The goal here is to find, among 11 films that contain sulfur, a crystal with an electron affinity of 4.833 eV, within 0.100 eV. Each candidate is calculated separately with r2SCAN in GPAW 26.7.0. The table below collects the band gap of the candidates, taken from earlier calculations.

```
candidate       crystal structure    film  band gap (eV)
BeS(10-10)               wurtzite  11.8 Å           3.96
LiCuS(11-20)             P6_3/mmc   5.8 Å           2.29
Li2S(110)            antifluorite  22.1 Å           3.95
SnS2(001)                   Fd-3m   7.9 Å           1.35
Zn4SeS3(11-20)               P3m1   5.7 Å           3.15
HfSnS4(110)                  Imma  10.3 Å           1.43
Cd3TeSeS(100)                Imm2   6.5 Å           1.60
ZnHgSeS(11-20)                R3m   8.1 Å           1.58
CsLiS(11-20)             P6_3/mmc   8.5 Å           2.62
Zn2BeTeS2(010)               Imm2   7.8 Å           1.94
KYS2(11-20)                  R-3m   8.1 Å           2.90
```

In earlier results for films that contain sulfur, the band gap and the electron affinity mostly move in opposite directions, so a larger band gap points to a smaller electron affinity. This guides the choice. A first calculation for Zn2BeTeS2(010) gives 3.124 eV. Too low. The next choice is SnS2(001), with a smaller band gap of 1.35 eV, and it yields 4.861 eV. The search ends here, as this crystal matches what we were looking for.